Target: density of HfTi2TaSi4 (Pmm2) at 7.88 g/cm³ ± 0.02 g/cm³. Variable: pressure. Method MACE-MPA-0, program MACE 0.3.16. Runs are available only at 0, 3, 6 and 9 GPa.

At 0 GPa: 7.54 g/cm³. Because pressure raises the density, a value that is too low calls for a step toward 3 GPa. Run at 3 GPa: 7.71 g/cm³. From a linear fit to the last two runs, target near 6.0 GPa. Closest setting 6 GPa gives 7.89 g/cm³. This is within the tolerance around the target of 7.88 g/cm³, so the search ends here after three runs.